Which of these 12 crystals of space group Pm has an effective hole mass of 2.1 mₑ, within 0.1 mₑ? We calculate the effective hole mass for one candidate at a time, using PBE in CP2K 2026.2. The table below lists the band gap for each candidate, taken from earlier calculations.

| candidate | band gap (eV) |
|---|---|
| ScGa3In4N8 | 0.44 |
| Si3GeSn2N8 | 1.95 |
| Si2GeSn3N8 | 1.32 |
| Li4Ta3NbGe4O20 | 3.50 |
| Si4GePbN8 | 1.61 |
| Mg3Zn4CdSe8 | 1.39 |
| Ca12AsP3N4 | 1.17 |
| TaNbAs2O8 | 2.07 |
| Li2Al2Se3S | 1.00 |
| Ga2InBN4 | 1.22 |
| K2Y2S3O | 2.36 |
| MgZn2CdSe4 | 1.08 |

Earlier results for crystals of space group Pm show that those with a larger band gap mostly have a larger effective hole mass. We use this to guide our choice.

For Si4GePbN8, the first one we try, the effective hole mass is 1.5 mₑ. That is too low, so next we try a crystal with a larger band gap: TaNbAs2O8, whose band gap is 2.07 eV. It gives 2.0 mₑ. We have found our crystal, so the search is finished.